### A screen of crystals of space group P4/mmm for a chosen volume per atom

Among 15 crystals of space group P4/mmm, we look for a volume per atom of 14.69 Å³. A deviation of up to 0.90 Å³ is accepted. Candidates are calculated one by one with PBE, using VASP. Known in advance: the mean atomic mass of each candidate. Here it is:

| candidate | mean atomic mass (u) |
|---|---|
| LiScCu2O4 | 30.4 |
| NaNb2FeO6 | 36.1 |
| InCu | 89.2 |
| CsSn4As3 | 104.1 |
| BaCdO2 | 70.4 |
| Mg2Ni8P | 49.9 |
| CuPdIr4 | 156.5 |
| Mn2GaFeC | 49.5 |
| CoRu | 80.0 |
| VW2MoSi8 | 61.6 |
| Mg2VMnO6 | 25.0 |
| CoRuSi2 | 54.0 |
| Mn3Co2Ni | 56.9 |
| Ba2TaSnO6 | 67.0 |
| MoTeSe6 | 87.2 |

We use a trend from earlier results. In crystals of space group P4/mmm, the volume per atom is mostly larger when the mean atomic mass is higher. We start with LiScCu2O4. The result is 10.53 Å³. The result is below the target. Next: a crystal with a higher mean atomic mass, namely Mg2Ni8P (49.9 u). Result: 11.98 Å³. A straight line through the last two results puts the target at a mean atomic mass of about 86.3 u. Of the remaining candidates, MoTeSe6 comes nearest (87.2 u). It gives 36.01 Å³. A straight line through the last two results reaches the target at a mean atomic mass near 54.1 u. The closest candidate still left is CoRuSi2 (54.0 u), which gives 11.74 Å³. From a straight line through the two most recent points, a mean atomic mass of about 58.0 u is expected to meet the target. Among those left, Mn3Co2Ni (56.9 u) is nearest, and its result is 11.94 Å³. Below the target. Next candidate: Ba2TaSnO6, with a higher mean atomic mass of 67.0 u. Result: 15.13 Å³. That matches the target. The search stops here.